Selecting the pressure for a given lattice parameter c in HfTiN2 (Pmmn)

Calculations with PBE in VASP are used to find the pressure at which the lattice parameter c of HfTiN2 (Pmmn) matches 5.2509 Å, with a tolerance of 0.0020 Å. Runs were possible at 0, 1.5, 3 and 4.5 GPa only, and the discussion below is confined to these settings.

The search begins at 0 GPa, where the result is 5.2665 Å. At 3 GPa, the calculation gives 5.2467 Å. This setting was selected because the preceding value was too high and because pressure usually shortens the lattice parameters. As the target is enclosed by the results at 0 GPa and 3 GPa, the search continues at 1.5 GPa, which lies within this interval, and gives 5.2566 Å. It follows that none of the available settings satisfies the criterion. The target of 5.2509 Å lies between the values obtained at 1.5 GPa and 3 GPa, two neighbouring settings, but each deviates by more than the tolerance. The smaller deviation belongs to 3 GPa, at 5.2467 Å. By linear interpolation, the target would be reached at approximately 2.4 GPa.